The question is which of 14 crystals of two elements has a volume per atom of 9.5 Å³, within 0.9 Å³. I calculate the volume per atom with BLYP+D4 in the unnamed code, one candidate at a time. The mean atomic mass is already known for every candidate and is listed below.

```
candidate,mean atomic mass (u)
ScAl3 (Cu3Au type),31.5
CaO (rock salt),28.0
MnO (rock salt),35.5
SnAs (rock salt),96.8
MgO2 (Pa-3),18.8
ScS (rock salt),38.5
FeO (rock salt),35.9
ZnSe (zinc blende),72.2
AlNi (CsCl type),42.8
SnSe (rock salt),98.8
PbTe (CsCl type),167.4
LaBi (rock salt),173.9
NiSi (Pnma),43.4
ZnS (wurtzite),48.7
```

I picked the candidate using earlier results for crystals of two elements, where the volume per atom is mostly larger when the mean atomic mass is higher.

First run: ScAl3, giving 16.6 Å³. The value lies above the target, which points to a lower mean atomic mass. The next candidate is MgO2, with 18.8 u, and it yields 9.6 Å³. The result meets the target value 9.5 Å³, so this is the crystal I was looking for.